## A search over crystals of space group I-42d for a chosen band gap

Which of 9 crystals of space group I-42d has a band gap of 0.746 eV, give or take 0.100 eV? To answer this, we calculate the band gap of one candidate after another, using vdW-DF-cx in SIESTA. The structures entering these calculations come from an earlier relaxation with PBEsol. We can use the mean atomic mass, which is already known for all candidates, and which the table below lists.

| candidate | mean atomic mass (u) |
|---|---|
| ZnBeO2 | 26.6 |
| GaAlSb2 | 85.1 |
| GaAlP2 | 39.7 |
| BeCuO2 | 26.1 |
| GaAlN2 | 31.2 |
| GaAlAs2 | 61.6 |
| CaBeO2 | 20.3 |
| BeSnO2 | 39.9 |
| TlAgSe2 | 117.5 |

For crystals of space group I-42d, earlier results suggest that a higher mean atomic mass mostly goes with a smaller band gap. This trend helps us decide which candidate to try next. As a first candidate we take ZnBeO2, which gives 2.863 eV. The result lies above the target. Following the rule of thumb, we pick a crystal whose mean atomic mass is higher, namely GaAlAs2 (61.6 u), and obtain 1.319 eV. From the last two results, a linear estimate gives a mean atomic mass of roughly 74.6 u. Among the candidates left, GaAlSb2 is nearest with 85.1 u. The result is 0.784 eV. This crystal is therefore the one we were looking for, and the search ends here.